This search varies the shear strain between [100] and [010] for Sc3InN4 (Pmmm). The target is a minimum direct gap of 1.09 eV, give or take 0.01 eV. The calculations use r2SCAN in VASP 6.6.1. Before these calculations, the structures had been relaxed with PBE. We can run at 0, +1.5, +3 and +4.5 %. No other settings are possible.

First run: at +3 %, the value is 1.04 eV.

This lies below the target. A second run at +1.5 % should show which way to go. It yields 1.09 eV.

The tolerance is met, so the search ends. It took two runs in total.